For ZrHf3TiN5 (Imm2), we look for the biaxial strain in the (001) plane that brings the volume per atom to 11.182 Å³, allowing a tolerance of 0.020 Å³. Each run is a calculation with r2SCAN in VASP. We should keep in mind that runs can only be made at the following settings: -1.5, -0.75, 0, +0.75 and +1.5 %.

At 0 %, the starting point, the result is 11.282 Å³. The value so far is too high. Since stretching a crystal usually gives it more volume, the next setting should lie on the side this indicates, and so we take -0.75 %, which gives 11.171 Å³.

This is within the tolerance, and the search is complete after two runs. Between the runs, by interpolation, precisely 11.182 Å³ corresponds to about -0.676 %.